# The search for a given density among crystals of space group Pmm2 that contain phosphorus

The question considered here is which of 12 crystals of space group Pmm2 that contain phosphorus reaches a density of 3.56 g/cm³ to within 0.10 g/cm³. Calculations in GPAW 26.7.0 with PBE address it, candidate by candidate. For all candidates, the mean atomic mass is known in advance and is given below.

```
candidate   mean atomic mass (u)
Al2In2Bi3P                   118
AlInAsP                       62
TaNb3P4                       73
TaNbAsP                       95
ZnPbSbP                      106
ZnSnSbP                       84
Al2In2As3P                    67
ZnSiSbP                       62
In4SbAsP2                     90
BaPbPI                       126
Al3InAs2P2                    51
ZnSnAsP                       72
```

In selecting candidates, use is made of the observation, based on earlier results for crystals of space group Pmm2 that contain phosphorus, that a higher mean atomic mass is mostly associated with a higher density.

1. The calculation for Al2In2As3P, taken first, gives 4.39 g/cm³.
2. To lower the result, a candidate with a lower mean atomic mass is selected, namely Al3InAs2P2 (51 u). It yields 3.60 g/cm³.

With this result, the crystal sought has been found, the target of 3.56 g/cm³ having been met after two runs.